## Screening crystals that contain zinc for a target band gap

Among 11 crystals that contain zinc, one with a band gap of 1.300 eV (within 0.100 eV) is sought. Candidates are calculated one after the other with rSCAN in VASP. Prior to these calculations, the geometries were relaxed using another method, PBE. Already known for each candidate is the mean atomic mass, as listed here:

| candidate | structure | mean atomic mass (u) |
|---|---|---|
| Zn3Ni3Sn2 | Pmm2 | 76.20 |
| ZnAgSi | P-6m2 | 67.11 |
| MgZn5Te6 | Cm | 93.07 |
| Mg10ZnCdO12 | P-1 | 25.53 |
| Mg4Zn3O7 | R3m | 28.95 |
| Zn3Ge2 | P4/mbm | 68.28 |
| CdZnS2 | Pmc2_1 | 60.48 |
| MgZn3TeSe2S | Pm | 67.26 |
| Mg8ZnCdO10 | R-3m | 26.61 |
| ZnCdSeS | Cm | 72.21 |
| ZnO | rock salt | 40.69 |

For crystals that contain zinc, earlier results show that a higher mean atomic mass mostly goes with a smaller band gap. This was used to guide the choice.

1. A first calculation for ZnAgSi yields 0.000 eV.
2. This is too low, so a crystal with a lower mean atomic mass is taken next: ZnO, with a mean atomic mass of 40.69 u. It gives 1.325 eV.

This crystal meets the tolerance and is the one that was looked for.